**Tuning the band gap of Y2HfTiO7 (Cm) through the biaxial strain in the (010) plane**

This search concerns Y2HfTiO7 (Cm). We want its band gap to come to 4.212 eV, within 0.009 eV, by choosing the biaxial strain in the (010) plane. Each setting is calculated with LDA+U in SIESTA. The crystal structures were relaxed beforehand with PBE. The runs are limited to -3, -2, -1 and 0 %.

A first run at 0 % gives 4.396 eV.

The first run was made at an extreme setting. Its result was too high. That leaves only the settings on one side. The next choice is -1 %, which gives 4.330 eV.

Draw a straight line through the last two results. It meets the target near -2.8 %. The closest setting we can use is -3 %, which gives 4.208 eV.

This value is close enough to the target. No further runs are needed.